# Setting the maximum zone-centre phonon frequency without LO shift of TaNb3N4 (Pmm2) by biaxial strain in the (001) plane

This memo records a search for the biaxial strain in the (001) plane at which TaNb3N4 (Pmm2) has a maximum zone-centre phonon frequency without LO shift of 575.86 cm⁻¹, within 3.00 cm⁻¹, using PET-OMat-S in UPET 0.3.1. The accessible settings are limited to 0, +1.5, +3 and +4.5 %.

Run 1 at 0 %: 645.45 cm⁻¹.

First run at an extreme setting: value too high. Remaining settings are all on one side. Next run: +3 %, result 598.34 cm⁻¹.

A straight line through the last two runs reaches the target at about +4.4 %. The nearest available setting is +4.5 %, which gives 577.74 cm⁻¹.

The run at +4.5 % gives 577.74 cm⁻¹, which meets the target of 575.86 cm⁻¹. Total: three runs.